**Selecting one of the crystals that contain niobium by its Young's modulus**

Among 11 crystals that contain niobium, one is sought whose Young's modulus lies within 10 GPa of 229 GPa. Each candidate is calculated in turn with PET-OMAD-S in UPET 0.3.1.

For each candidate, the formation energy is already available from previous calculations, as follows.

| candidate | structure | formation energy (eV/atom) |
|---|---|---|
| Hf2TiNbN4 | R3m | -1.7418 |
| TaNb2P3 | I4/mmm | -0.6495 |
| NbWMo2 | Cmmm | -0.0373 |
| Nb3Cu2TeS6 | Amm2 | -0.8613 |
| TaNb | P2_1/m | -0.0006 |
| NbGaC2 | P3m1 | 0.4120 |
| ZrNbB4 | P6/mmm | -0.9461 |
| NbWSi4 | Cmme | -0.5043 |
| Ti3TaNb2C6 | P2/m | -0.8427 |
| TaNb3Si2C6 | P3m1 | 0.0445 |
| Ta2NbRu3 | P4/mmm | -0.2725 |

For crystals that contain niobium, previous results show that the Young's modulus is mostly lower where the formation energy is higher. The next candidate is chosen with this in mind.

The first candidate is NbGaC2, and its Young's modulus comes out at 127 GPa.

This is too low, so a crystal with a lower formation energy is taken next: NbWMo2, with -0.0373 eV/atom. It gives 230 GPa.

This crystal is therefore the one sought, and no further candidates are examined.